### Tuning the maximum zone-centre phonon frequency without LO shift of SrGaSnH (P3m1) through the biaxial strain in the (0001) plane

Which biaxial strain in the (0001) plane brings the maximum zone-centre phonon frequency without LO shift of SrGaSnH (P3m1) to 1125.4 cm⁻¹, give or take 0.9 cm⁻¹? Runs with MACE-MPA-0 in MACE settle it. The available runs cover -0.8, 0, +0.8 and +1.6 % and nothing in between.

The first run, at 0 %, gives 1130.5 cm⁻¹.

The value is above the target. One point gives no direction, so we try +1.6 % next and get 1143.9 cm⁻¹.

A straight line through the last two runs reaches the target at about -0.61 %. The nearest available setting is -0.8 %, which gives 1125.5 cm⁻¹.

With the target reached within the tolerance, no further runs are needed. In total the search took three runs.

All of the runs discussed above are gathered here in the order they were performed.

| strain (%) | max. phonon at Γ, no LO shift (cm⁻¹) |
|---|---|
| 0 | 1130.5 |
| 1.6 | 1143.9 |
| -0.8 | 1125.5 |